Finding the share of Se replaced by Te that gives ZnBe3Se3S (R3m) a target volume per atom

This workflow looks for the share of Se replaced by Te that brings the volume per atom of ZnBe3Se3S (R3m) to 21.491 Å³, with a tolerance of 0.200 Å³. The calculations use r2SCAN+rVV10 in the unnamed plane-wave code. Only the settings 0, 33.3, 66.7 and 100 % can be computed.

At 33.3 %, the first calculation gives 18.918 Å³. The value so far is too low, but one run gives no direction. A second run at 0 % gives 17.623 Å³.

The last two results define a straight line that reaches the target at about 99 %. Since the closest setting available is 100 %, the next run uses it and gives 21.558 Å³. That is close enough to the target of 21.491 Å³, and the search stops after three runs.